The question here was which of the 10 crystals of four elements reaches a density of 5.66 g/cm³ to within 0.20 g/cm³. I used PBEsol in Quantum ESPRESSO and calculated the candidates one after the other. The table below lists the mean atomic mass of each candidate, which was already known.

| candidate | mean atomic mass (u) |
|---|---|
| YAl2InO6 (Cm) | 35.4 |
| Cu4TeSeS2 (P-6m2) | 65.6 |
| Al4NiPt2Ir (Cmmm) | 93.6 |
| Al2CuAgSe4 (I-4) | 67.7 |
| ScAl2GaN4 (P4mm) | 28.1 |
| LiMgPdSn (F-43m) | 64.1 |
| Ta2NbVS8 (Pmmm) | 63.5 |
| BiSbTe2Se (C2) | 133.0 |
| ZrTaNb2N4 (P-6m2) | 64.3 |
| AlGaIn2As4 (Cm) | 78.3 |

Among crystals of four elements, a higher mean atomic mass mostly goes with a higher density, according to earlier results. This helped me decide which candidate to try.

1. The search started with YAl2InO6, whose density turned out to be 4.77 g/cm³.
2. This was too low, so I chose a crystal with a higher mean atomic mass next: Ta2NbVS8, whose mean atomic mass is 63.5 u. It gave 5.53 g/cm³.

This crystal is the one I was looking for, so the search ended there.